# Searching films that contain aluminium for a chosen ionisation energy

This example shows how to search 9 films that contain aluminium for an ionisation energy of 4.925 eV, to within 0.020 eV, by calculating the ionisation energy of one candidate at a time with r2SCAN+rVV10 in the unnamed plane-wave code. Before these calculations, the crystal structures were relaxed with a different method, PBEsol. Earlier calculations provide the following values of the band gap for the candidates.

| candidate | crystal structure | film | band gap (eV) |
|---|---|---|---|
| Al2GaSb3(11-20) | P3m1 | 4.3 Å | 1.520 |
| AlIn4As2P3(11-20) | R3m | 4.2 Å | 2.023 |
| AlGaInSb2P(110) | C222_1 | 17.2 Å | 0.953 |
| AlIn2Cu3O6(100) | C2/m | 15.2 Å | 0.665 |
| AlInAsP(11-20) | R3m | 16.3 Å | 1.174 |
| AlInCu2O4(10-10) | P-3m1 | 10.6 Å | 0.652 |
| NaLiAl2Se4(010) | C222_1 | 9.6 Å | 1.351 |
| Al3Ga2Sb5(100) | C2 | 9.7 Å | 0.562 |
| AlGa4SbAs4(010) | Cm | 8.1 Å | 1.158 |

A helpful pattern from earlier results on films that contain aluminium is that a larger band gap usually comes with a higher ionisation energy. We follow it when choosing.

Our first calculation is for AlInAsP(11-20), and it gives 5.259 eV.

The result is above the target, so the next candidate should have a smaller band gap. We choose AlInCu2O4(10-10), with 0.652 eV, and get 4.924 eV.

This is within the tolerance, so this crystal is the one we were looking for.